### Screening crystals that contain mercury for a target effective electron mass

Calculations with LDA in SIESTA are carried out on 16 crystals that contain mercury, one at a time, to find one with an effective electron mass of 0.341 mₑ, within 0.010 mₑ.

The band gap of each candidate is known from earlier calculations and is listed below.

| candidate | structure | band gap (eV) |
|---|---|---|
| Zn5HgTe6 | P3m1 | 0.669 |
| BeCd2HgTe4 | Pmm2 | 0.722 |
| Mg3Zn2Hg3Se8 | Cmm2 | 0.681 |
| ZnCdHgTe3 | P3m1 | 0.373 |
| Al2HgTe4 | I-4 | 1.176 |
| Cd2HgF6 | C2/c | 2.081 |
| Zn5HgS6 | Pm | 1.480 |
| MgHgS2 | P6_3mc | 0.860 |
| Mg6HgTe7 | R3m | 1.112 |
| Mg2ZnHgTe3S | Pmm2 | 0.643 |
| MgHgS2 | R3m | 0.812 |
| ZnCdHgS3 | P3m1 | 0.625 |
| Zn5HgSe6 | Pm | 0.656 |
| Cd2HgF6 | C2/m | 2.145 |
| Zn5Hg3SeS7 | P3m1 | 0.346 |
| Mg5HgTe3S3 | P3m1 | 0.421 |

Earlier results for crystals that contain mercury show that those with a larger band gap mostly have a larger effective electron mass. This relation is used to guide the choice of candidates.

1. The first candidate is Mg3Zn2Hg3Se8, whose effective electron mass comes out as 0.075 mₑ.
2. This is too low, so a crystal with a larger band gap is chosen next: Cd2HgF6 (C2/m), with a band gap of 2.145 eV. It gives 0.343 mₑ.

The value agrees with the target of 0.341 mₑ within the tolerance, so this crystal is the one being looked for.